The task is to find, among 10 tin vacancies, a crystal with a defect formation energy of 2.005 eV give or take 0.400 eV. We work through the candidates one by one, using PBEsol in VASP. For each candidate, the outward shift of the neighbours is already known from earlier calculations. The values are collected in the following table.

```
candidate  crystal structure                                      defect  mean outward shift of neighbours (Å)
Zr2SnC              P6_3/mmc                Sn vacancy, cell of 31 atoms                                 −0.01
GeSnO4                Pmn2_1                Sn vacancy, cell of 23 atoms                                  0.04
MgSn2Br6               P-31m                Sn vacancy, cell of 26 atoms                                 −0.04
Si5SnC6                 P3m1                Sn vacancy, cell of 47 atoms                                 −0.06
TiSn3O8                 Cmmm  Sn vacancy (site 2 of 2), cell of 23 atoms                                  0.15
Ag2AuSn               P4/mmm                Sn vacancy, cell of 31 atoms                                 −0.06
Si5Sn                   P3m1  Sn vacancy (site 1 of 2), cell of 35 atoms                                 −0.74
Zr6AlSn                 Pm-3                Sn vacancy, cell of 31 atoms                                 −0.02
SnC                   P6_3mc  Sn vacancy (site 2 of 2), cell of 31 atoms                                  0.21
Si7Sn                   Amm2                Sn vacancy, cell of 31 atoms                                 −0.38
```

Among tin vacancies, a larger outward shift of the neighbours usually goes with a higher defect formation energy, according to earlier results. This helps us decide which candidate to try next.

We begin with the Sn vacancy in Ag2AuSn, which gives 0.990 eV.

The result is below the target. We therefore move to a larger outward shift of the neighbours and try the Sn vacancy in Zr2SnC (−0.01 Å), which gives 2.662 eV.

We are too high, which points to a crystal with a smaller outward shift of the neighbours. With −0.04 Å, the Sn vacancy in MgSn2Br6 fits, and it gives 1.925 eV.

This is the crystal we were looking for.